## Screening crystals of four elements by bulk modulus

This search looks for a bulk modulus of 156.55 GPa, within 8.00 GPa, among 14 crystals of four elements. Each candidate is calculated in turn with PET-MAD-S 1.6 in UPET.

Previous calculations provide the mean nearest-neighbour distance for all candidates. The table below collects them.

| candidate | mean nearest-neighbour distance (Å) |
|---|---|
| Cd6Te3SeS2 (Cm) | 2.6450 |
| Sc2AlInN4 (Imma) | 2.1697 |
| Y2ScGaN4 (P2/m) | 2.2637 |
| Mg3Zn3Se2S4 (P3m1) | 2.4045 |
| AlGaCu2Te4 (I-4) | 2.5947 |
| Si3Ge3Sn2C2 (R3m) | 2.2017 |
| Al8SbAs3P4 (R3m) | 2.4114 |
| CsLaMoO5 (P4/nmm) | 2.0745 |
| Zr3HfC3N (Amm2) | 2.3251 |
| ScAlIn2N4 (I-42m) | 2.0010 |
| Mg4Hg2Te3Se3 (P3m1) | 2.6644 |
| Ti3Ta2NbC6 (P3m1) | 2.1945 |
| Ga2In2SeS3 (Pm) | 2.4473 |
| Ti2TaNbN4 (Cmmm) | 2.1454 |

Among crystals of four elements, those with a larger mean nearest-neighbour distance mostly have a lower bulk modulus, according to earlier results. The search uses this trend.

1. We start with CsLaMoO5, which gives 36.62 GPa.
2. The value lies below the target, so we move to a smaller mean nearest-neighbour distance. ScAlIn2N4 has 2.0010 Å and gives 152.83 GPa.

It matches 156.55 GPa within the tolerance. The search ends after two runs.